Among 10 crystals of the CsCl type, the one with a lattice parameter a of 3.5475 Å, within 0.0100 Å, is sought. Candidates are calculated one after another with AM05, using VASP 6.6.1. For each candidate, the mean atomic mass is known in advance. The values are:

| candidate | mean atomic mass (u) |
|---|---|
| CoPd | 83 |
| TiAu | 122 |
| FeCo | 57 |
| WMo | 140 |
| TiOs | 119 |
| ZrRu | 96 |
| TiRu | 74 |
| YAu | 143 |
| HfRu | 140 |
| CoPt | 127 |

The choice was guided by a trend found in earlier results for crystals of the CsCl type: where the mean atomic mass is higher, the lattice parameter a is mostly larger as well. The first candidate is WMo, with a calculated lattice parameter a of 3.1385 Å. This result is too low, so a crystal with a higher mean atomic mass is taken next: YAu, with 143 u. It gives 3.5520 Å. This crystal is therefore the one sought.